The aim was to find the pressure at which the lattice parameter a of Cd3Te2S (Cm) came to 19.3576 Å, within 0.0100 Å. The runs used r2SCAN in VASP 6.6.1. Only a fixed set of settings was available for the simulations: 0, 0.5, 1 and 2 GPa.

A first calculation at 1 GPa yielded 19.2809 Å. With the current value too low, the search drew on a basic fact: pressure usually shortens the lattice parameters. Following it, the next run was made at 0.5 GPa and gave 19.3526 Å. That settled it. The result lay within the tolerance, and two runs had been enough.